### Target formation energy within crystals of space group R-3c that contain oxygen

Which of 10 crystals of space group R-3c that contain oxygen has a formation energy of −3.53 eV/atom within 0.10 eV/atom? Formation energy is calculated one candidate at a time with HSE06 in the unnamed plane-wave code. Earlier calculations give the volume per atom of each candidate:

| candidate | volume per atom (Å³) |
|---|---|
| YGaO3 | 10.933 |
| Ga2O3 | 9.629 |
| In2O3 | 12.683 |
| LaGaO3 | 11.743 |
| TeO3 | 11.539 |
| LuGaO3 | 10.757 |
| ScGaO3 | 10.283 |
| Y2O3 | 14.476 |
| SeO3 | 9.323 |
| Gd2O3 | 15.329 |

The search is guided by earlier results for crystals of space group R-3c that contain oxygen: where the volume per atom is larger, the formation energy is mostly lower. For YGaO3, the first candidate, formation energy is −2.78 eV/atom. The result is too high, which points to a larger volume per atom. The next candidate is therefore LaGaO3, with a volume per atom of 11.743 Å³, and it gives −2.80 eV/atom. Above the target, so a larger volume per atom is tried next. In2O3, at 12.683 Å³, gives −1.61 eV/atom. Contrary to the rule of thumb, In2O3 moved the result away from the target. Something besides volume per atom matters here. The search goes on. Being too high, this calls for a candidate with a volume per atom that is larger. Gd2O3, at 15.329 Å³, gives −3.50 eV/atom. Close enough to −3.53 eV/atom, so this is the crystal sought.